Finding the share of Pb replaced by Sn that gives Pb6TeSe2S3 (C2/m) a chosen lattice parameter b

Using GPAW with PBEsol, we search for the share of Pb replaced by Sn giving Pb6TeSe2S3 (C2/m) a lattice parameter b of 4.182 Å, within 0.006 Å. We can run at 0, 33.3, 66.7, 83.3 and 100 % only.

The first run, at 100 %, gives 4.163 Å. Because the first run already sat at one end of the range and came out too low, the search can only move to one side. With 83.3 %, the result is 4.181 Å. That is close enough to the target of 4.182 Å, and the search stops here.